Screening crystals of space group Fd-3m for a target density

Which of 11 crystals of space group Fd-3m has a density of 10.65 g/cm³, within 0.30 g/cm³? The density is calculated for one candidate at a time, with WC in Quantum ESPRESSO 7.5. For each candidate, the known mean atomic mass is shown in the table.

\begin{tabular}{lr}
\hline
candidate & mean atomic mass (u) \\
\hline
Hf3N4 & 84.50 \\
Co & 58.93 \\
Cu & 63.55 \\
ScAl & 35.97 \\
CO2 & 14.67 \\
Sn3N4 & 58.88 \\
Ge3N4 & 39.13 \\
MgAl & 25.64 \\
LiAl & 16.96 \\
Si3N4 & 20.04 \\
Ir & 192.22 \\
\hline
\end{tabular}

Among crystals of space group Fd-3m, a higher mean atomic mass mostly goes with a higher density. This follows from earlier results and guides the search. The first candidate is Ge3N4. Its density comes out at 6.49 g/cm³. Too low. A crystal with a higher mean atomic mass is next. Hf3N4 has 84.50 u and gives 10.75 g/cm³. The value fits the target within the tolerance. The search ends after two runs.